The mean nearest-neighbour distance of RbCuTe (P4/nmm) is to reach 3.0305 Å within 0.0005 Å. The biaxial strain in the (001) plane needed is found by calculations with PBE in GPAW. Calculations can be run at -0.5, 0, +0.5 and +1 % and at no other settings.

First run at 0 % gives 3.0256 Å.

+0.5 % comes next, because the value is too low and stretching a crystal usually moves its atoms apart. It yields 3.0292 Å.

The step helped but not enough. Continuing to +1 % gives 3.0304 Å.

That matches 3.0305 Å within tolerance, and the search stops here, after three runs.